### Screening elastic constants C11 of crystals of three elements

Search among 12 crystals of three elements for one with an elastic constant C11 of 91.0 GPa, with a tolerance of 10.0 GPa. The elastic constant C11 of each candidate is calculated in turn, with PET-MAD-S 1.6 in UPET 0.3.1.

The table below collects the volume per atom of each candidate, known from previous calculations.

```
candidate           volume per atom (Å³)
Ca4InBi (P4mm)                    33.649
MoSiC2 (P-4m2)                    11.675
MgIn2As2 (R-3m)                   24.843
Zr2RuC (P6_3/mmc)                 15.654
Li2MgCd (P6_3/mmc)                21.042
LaZnHg2 (Heusler)                 23.472
LaYP2 (P4/mmm)                    25.407
Cu3AuSn4 (P-3m1)                  19.707
GeSn5C4 (R3m)                     18.051
RuWMo2 (Heusler)                  15.280
Sr2AuP (Heusler)                  26.370
Ca2AsCl (P3m1)                    29.935
```

Among crystals of three elements, a larger volume per atom has mostly gone with a lower elastic constant C11 in earlier results, so the choice is made with that in mind.

For MoSiC2, the first candidate, the calculated elastic constant C11 is 272.9 GPa. The result lies above the target, so the search moves to a larger volume per atom. LaZnHg2, at 23.472 Å³, gives 81.0 GPa. This is the crystal we were looking for, so the search stops here.